### Finding the pressure that gives Li2TaPO6 (P4/m) a desired minimum direct gap

Here the question is at which pressure the minimum direct gap of Li2TaPO6 (P4/m) comes to 2.761 eV (within 0.010 eV). Calculations with PBEsol in GPAW provide the answer. Structural relaxation was carried out separately, with PBE, ahead of these calculations. Runs are available at 0, 2, 4 and 8 GPa and at no other settings.

A first run at 0 GPa returns 2.700 eV. Because the first run was already at a limit of the range and came out too low, the remaining choices all fall on one side. 2 GPa was next in line and produced 2.754 eV. This is within the tolerance of the target value, so the search ends here after two runs.